We searched 12 crystals of space group Pnma for one with a longitudinal speed of sound of 2.76 km/s, to within 0.20 km/s. Candidates were calculated one after the other with PET-OMAD-S in UPET 0.3.1. From earlier calculations, the volume per atom of each candidate is known. We list these values here.

| candidate | volume per atom (Å³) |
|---|---|
| MoP | 14.17 |
| GaIr | 14.76 |
| PbCl2 | 25.64 |
| Sr2Sn | 36.50 |
| TlAgTe | 26.90 |
| TiB | 10.40 |
| K2S3 | 26.13 |
| ZrPtSi | 16.05 |
| LiAgS | 17.83 |
| PtSi | 14.87 |
| CaF2 | 12.19 |
| ScPdSi | 16.06 |

The choice is guided by earlier results for crystals of space group Pnma: those with a larger volume per atom mostly have a lower longitudinal speed of sound.

The search begins with CaF2. Its longitudinal speed of sound is 5.77 km/s. This is too high, so the next candidate should have a larger volume per atom. We chose PbCl2, with a volume per atom of 25.64 Å³, which gives 2.51 km/s. Since the result is too low, we moved to a smaller volume per atom and calculated LiAgS (17.83 Å³), obtaining 2.90 km/s. This crystal satisfies the target of 2.76 km/s, which ends the search.